The aim was to find which of 11 silicon interstitials in crystals that contain germanium had a defect formation energy of 4.035 eV, within 0.060 eV. The defect formation energy was calculated for one candidate at a time with PET-MAD-S 1.6 in UPET.

For each candidate the maximum shift of a host atom was known from earlier calculations, as listed in the following table.

```
candidate   crystal structure                             defect  max. shift of a host atom (Å)
SiGe2Sn                 P-4m2  Si interstitial, cell of 33 atoms                          0.133
Si3Ge                    C2/m  Si interstitial, cell of 33 atoms                          0.146
SiGeS4                    I-4  Si interstitial, cell of 31 atoms                          1.823
Si3Ge4Sn                 P3m1  Si interstitial, cell of 33 atoms                          1.935
SiGeO4                 C222_1  Si interstitial, cell of 25 atoms                          0.868
Si4GeC3                 P-43m  Si interstitial, cell of 65 atoms                          1.872
Si4Ge                      Cm  Si interstitial, cell of 31 atoms                          0.079
Si2GeSn                   R3m  Si interstitial, cell of 29 atoms                          0.750
Sr2Cu2SiGe               Pmm2  Si interstitial, cell of 25 atoms                          2.607
Si3Ge5                   Pmm2  Si interstitial, cell of 33 atoms                          0.081
SiGe                       Cm  Si interstitial, cell of 37 atoms                          0.165
```

For silicon interstitials in crystals that contain germanium, a larger maximum shift of a host atom had mostly gone with a lower defect formation energy in earlier results, and this was used to decide which candidate to try.

For the Si interstitial in Si4GeC3, the first candidate, the defect formation energy came out as 3.539 eV. This was too low, so a crystal with a smaller maximum shift of a host atom came next: the Si interstitial in SiGeO4, whose maximum shift of a host atom was 0.868 Å. It gave 3.201 eV. With the Si interstitial in SiGeO4, the result moved away from the target despite its maximum shift of a host atom. The rule of thumb did not hold here, and the search went on. Since the value fell short of the target, the Si interstitial in Si4Ge, with its smaller maximum shift of a host atom of 0.079 Å, was taken next, giving 4.008 eV. This crystal met the target within the tolerance, so the search ended here.